**Finding a wanted ionisation energy among films with (101) faces**

This section searches 12 films with (101) faces for a crystal with an ionisation energy of 7.02 eV, allowing a deviation of 0.10 eV. Calculations with r2SCAN in VASP 6.6.1 are carried out for one candidate after another.

For each candidate, the band gap has already been calculated. These values are given in the table that follows.

| candidate | crystal structure | film | band gap (eV) |
|---|---|---|---|
| CaWO4(101) | I4_1/a | 4.7 Å | 5.443 |
| GeO2(101) | rutile | 12.1 Å | 2.448 |
| Bi2TeO2(101) | I4/mmm | 7.6 Å | 1.156 |
| Cu2HgI4(101) | I-42m | 5.4 Å | 1.542 |
| BaRu2As2(101) | I4/mmm | 3.9 Å | 0.179 |
| ZnGa2S4(101) | I-42m | 9.3 Å | 2.538 |
| SiGe2(101) | I4_1/amd | 11.6 Å, H-capped | 1.225 |
| TlS(101) | I4/mcm | 7.7 Å | 1.534 |
| PtS(101) | P4_2/mmc | 9.0 Å | 0.552 |
| InTlTe2(101) | I4/mcm | 10.9 Å | 1.132 |
| ZrO2(101) | P4_2/nmc | 11.8 Å | 4.162 |
| ZrGeO4(101) | I4_1/a | 13.3 Å | 3.977 |

In earlier results for films with (101) faces, those with a larger band gap mostly had a higher ionisation energy. The search relies on this trend when choosing candidates.

The calculation for TlS(101), the first candidate, gives 5.19 eV. This is too low, so the next candidate should have a larger band gap: ZrGeO4(101), with 3.977 eV. It gives 6.35 eV. Drawing a straight line through the two most recent results points to a band gap near 5.388 eV. Among the crystals left, CaWO4(101), at 5.443 eV, is nearest, and its result is 7.57 eV. A straight line fitted to the previous two results reaches the target at a band gap of about 4.782 eV. Of those not yet calculated, ZrO2(101) (4.162 eV) comes nearest and yields 7.06 eV. This crystal meets the target of 7.02 eV within the tolerance, and the search ends after four runs.